# Adjusting biaxial strain in the (0001) plane to reach a chosen band gap in GaInSeS (R3m)

For GaInSeS (R3m), I searched for the biaxial strain in the (0001) plane that brings the band gap to 1.311 eV ± 0.040 eV. All runs used r2SCAN+rVV10 in VASP. The geometries come from a prior relaxation with PBE+D3(BJ). In this setup, runs are possible only at -1.6, -0.8, 0, +0.8 and +1.6 %.

I started at 0 % and obtained 1.156 eV.

With the value too low and only one run done, I chose -0.8 % as a probe. It gave 1.333 eV.

The result lies within the tolerance of the target, so no further runs are needed.